We determine, with PBEsol calculations in FLEUR MaX-R8.1, the biaxial strain in the (0001) plane that brings the minimum direct gap of ZnGeO3 (R-3) to 2.31 eV within 0.03 eV. Structural relaxation was done separately, with r2SCAN, before these calculations. The available settings are limited to -2.4, -1.2, 0, +1.2 and +2.4 %.

The first run, at 0 %, gives 2.64 eV. This exceeds the target. A second run at −2.4 % is needed to find the direction, and it gives 2.89 eV. A straight line through the last two runs reaches the target at about +3.2 %. The nearest available setting is +2.4 %, which gives 2.29 eV. The result lies within the tolerance, so the search stops here.